Target for this search: a band gap of 1.218 eV, within 0.100 eV, among 11 crystals that contain silver. The candidates are calculated one by one with HSE06 in VASP 6.6.1. From previous calculations, the following values of the mean nearest-neighbour distance are known for the candidates.

| candidate | mean nearest-neighbour distance (Å) |
|---|---|
| AgInTe2 (I-42d) | 2.81 |
| AlAgSeS (I2_12_12_1) | 2.38 |
| AlAgO2 (I-42d) | 1.92 |
| Y2CuAgO4 (P-3m1) | 2.03 |
| ZnAg3 (Cu3Au type) | 2.88 |
| AlCd2AgS4 (I-42m) | 2.37 |
| Ag2Se (Pn-3m) | 2.47 |
| InCd2AgSe4 (I-42m) | 2.63 |
| Cu2AgPSe4 (I-42m) | 2.34 |
| Ag2Te (Cmcm) | 2.71 |
| InAg3 (Cu3Au type) | 2.98 |

In earlier work on crystals that contain silver, crystals with a larger mean nearest-neighbour distance have mostly shown a smaller band gap. The next candidate is chosen with this in mind.

The first calculation, for AlCd2AgS4, yielded 2.504 eV.

The result exceeds the target. The next candidate is therefore Ag2Te, whose mean nearest-neighbour distance is larger at 2.71 Å. Its result was 1.204 eV.

This identifies the crystal in question, and no further candidates were examined.